PBE calculations in VASP are used to find, among 9 films that contain zinc, one with an ionisation energy of 5.322 eV. A result within 0.080 eV counts as a match. Candidates are calculated one by one. Earlier calculations provide these values of the band gap:

\begin{tabular}{lrrr}
\hline
candidate & crystal structure & film & band gap (eV) \\
\hline
ZnWO4(010) & P2/c & 11.6 Å & 3.007 \\
ZnHgSe2(10-10) & P6\_3mc & 11.0 Å & 0.535 \\
ZnP2O6(001) & C2/c & 4.7 Å & 2.703 \\
ZnCdSe2(11-20) & R3m & 4.2 Å & 2.092 \\
ZnHg2Te3(010) & Imm2 & 20.6 Å & 0.297 \\
ZnSe(11-20) & wurtzite & 10.1 Å & 1.903 \\
Zn4CdSeS4(11-20) & R3m & 3.9 Å & 2.625 \\
ZnAg2SiSe4(100) & I-4 & 12.0 Å & 1.200 \\
ZnCdHgTe3(010) & Imm2 & 9.2 Å & 1.062 \\
\hline
\end{tabular}

Earlier results for films that contain zinc show that a larger band gap mostly goes with a higher ionisation energy. This guides the choice of candidates.

The first candidate is ZnHg2Te3(010). Its ionisation energy comes out at 4.975 eV. The value falls short. Moving to a larger band gap, the next candidate is ZnHgSe2(10-10) (0.535 eV). It gives 5.343 eV. This crystal is the one sought. The search ends.